It is to be found which of 12 crystals that contain lanthanum reaches a volume per atom of 10.5 Å³ to within 0.9 Å³. For this, vdW-DF-cx calculations in SIESTA 5.4.2 are run on one candidate at a time.

Known values of the mean atomic mass are available for every candidate, as listed here.

```
candidate       structure  mean atomic mass (u)
Ba2LaRuO6             R-3                    61
Cs2LiLaCl6          Fm-3m                    62
LaAl2BiO6          P4/nbm                    50
NaLaHf2O6            Amm2                    61
La2PtO4            I4/mmm                    77
La4Al12CuAgAu2       I4mm                    72
LaAl2BiO6           I-42m                    50
LaYAl2Se6             R32                    76
LaMg3               Fm-3m                    53
K3LaI6              Fm-3m                   102
LaSb            rock salt                   130
LaIr3                R-3m                   179
```

In choosing candidates, use is made of earlier results for crystals that contain lanthanum, in which a larger volume per atom was mostly found where the mean atomic mass was higher. A first calculation was made for NaLaHf2O6, giving 13.6 Å³. That is too high, so the next candidate should have a lower mean atomic mass: LaAl2BiO6 (P4/nbm), with a mean atomic mass of 50 u. It gives 10.9 Å³. The result matches the target, 10.5 Å³, and this crystal is accepted. The search is completed after two runs.